Setting the volume per atom of Li (bcc) through the choice of share of Li replaced by Na

For Li (bcc), the share of Li replaced by Na giving a volume per atom of 20.577 Å³ within 0.800 Å³ is located with PBEsol calculations in VASP. Runs exist for 0, 25, 75 and 100 % and for no other setting.

We start at 75 %, which gives 32.208 Å³. Too high, but with one run the direction is unknown. A second run at 0 % gives 20.100 Å³.

This meets the target within tolerance, which ends the search. Exactly 20.577 Å³ corresponds, by interpolation between runs, to about 3.0 %.